# Crystals that contain silicon: matching a target estimated Vickers hardness

The task is to find which of 12 crystals that contain silicon has an estimated Vickers hardness of 4.6 GPa, within 0.4 GPa. The estimated Vickers hardness is calculated for one candidate at a time, with GFN1-xTB in tblite. The mean nearest-neighbour distance of every candidate is known from earlier calculations. It is listed below.

```
candidate         mean nearest-neighbour distance (Å)
Si5Ge8Sn3 (Cm)                                 2.4726
SiC3 (Imm2)                                    1.6414
Si5Ge5Sn2 (P3m1)                               2.4711
Si5Sn3 (Cmm2)                                  2.4715
SiGe7 (P3m1)                                   2.4929
Si5Ge6Sn (P3m1)                                2.4666
SiC (I2_12_12_1)                               1.8186
SiGe (P3m1)                                    2.4567
Si5Ge6Sn (C2)                                  2.4658
Si3Ge2Sn (Cm)                                  2.4513
Si3Ge4Sn3 (R3m)                                2.5171
Si5GeSn2 (Pm)                                  2.4300
```

Earlier results cover crystals that contain silicon. In them, a lower estimated Vickers hardness usually accompanies a larger mean nearest-neighbour distance. That trend guides which candidate comes next.

A first calculation for Si3Ge4Sn3 gives 3.6 GPa.

The result is below the target. So a crystal with a smaller mean nearest-neighbour distance comes next: Si5Ge8Sn3, at 2.4726 Å. It yields 4.9 GPa.

This crystal is the one sought. The search ends.